Target: a band gap of 0.93 eV for MoSe2 (P6_3/mmc), within 0.04 eV. Setting varied: number of layers. Method: r2SCAN in VASP. Before these calculations, all structures had been relaxed with PBE+D3(BJ). The data set covers 1, 2, 3 and 5 layers and no other settings.

The first run, at 3 layers, gives 1.05 eV.

This is too high. One run does not show which way to go, so a second run is made at 5 layers. It gives 0.93 eV. The target is met within the tolerance. The search ends after two runs.